The question is which biaxial strain in the (11-20) plane brings the density of Nb5N6 (P6_3/mcm) to 7.24 g/cm³, within 0.02 g/cm³. Calculations with r2SCAN in VASP 6.6.1 answer it. The available settings are -2, -1, 0, +1 and +2 %. No others can be run.

First setting: -1 %. Result: 7.55 g/cm³. So far the result is too high. Since stretching a crystal usually lowers its density, the next setting is 0 %. It gave 7.45 g/cm³. A straight line through the last two runs reaches the target near +2.1 %. The nearest available setting is +2 %. It gives 7.25 g/cm³. The result lies within the tolerance. No further runs are needed.